The target was an elastic constant C13 of 121.0 GPa, with a tolerance of 6.0 GPa, and the candidates were 11 crystals of two elements. Each run used PBEsol in VASP 6.6.1 and covered a single candidate. Earlier calculations had given the volume per atom for every candidate. These values are collected in the following table.

| candidate | structure | volume per atom (Å³) |
|---|---|---|
| CsBi | P4/mmm | 38.0 |
| NiPt | P4/mmm | 12.8 |
| TiS2 | I-42d | 24.1 |
| AlAg | WC type | 16.2 |
| SiGe | wurtzite | 21.2 |
| BaSe3 | P-42_1m | 26.9 |
| Cu5W | P6_322 | 12.2 |
| CuPd3 | I4/mmm | 13.8 |
| B2Te5 | I4/m | 25.4 |
| Ge5C | I-4m2 | 18.8 |
| K3Sb | P6_3/mmc | 41.9 |

The choice was guided by earlier results for crystals of two elements: among them, a larger volume per atom mostly came with a lower elastic constant C13.

Starting with TiS2, we found an elastic constant C13 of 13.2 GPa. Since the value was below the target, the search moved to a smaller volume per atom with Cu5W, at 12.2 Å³, which gave 123.7 GPa. This crystal met the target within the tolerance, and the search ended after two runs.